I had 12 crystals that contain tellurium and wanted one with a band gap of 1.848 eV, give or take 0.080 eV. Using r2SCAN+D3(BJ)-ATM+SOC in the unnamed plane-wave code, I calculated the band gap for one candidate after another. The table gives the mean atomic mass of each candidate, which I knew beforehand:

| candidate | mean atomic mass (u) |
|---|---|
| ZnBeTe2 (R3m) | 82.40 |
| In4Te2SeS (P3m1) | 103.19 |
| CdCu2GeTe4 (I-42m) | 102.82 |
| Be5CdTe6 (P31m) | 76.92 |
| CdAg2GeTe4 (I-42m) | 113.90 |
| InTe (rock salt) | 121.21 |
| MoTeS (P6_3mc) | 85.20 |
| Ga4Te2SeS (P3m1) | 80.64 |
| Al4Te2SeS (P3m1) | 59.27 |
| ZnTe (zinc blende) | 96.49 |
| Zn3Be3Te4Se2 (P1) | 74.29 |
| HgZnTe2 (R3m) | 130.29 |

In earlier results for crystals that contain tellurium, a higher mean atomic mass is mostly paired with a smaller band gap. I used that pattern to decide which candidate to try.

1. The first candidate is Zn3Be3Te4Se2, and its band gap comes out as 2.117 eV.
2. Since the value is too high, I chose ZnBeTe2, with a mean atomic mass of 82.40 u, which is higher. The result is 1.890 eV.

That meets the target of 1.848 eV, so this crystal is the one.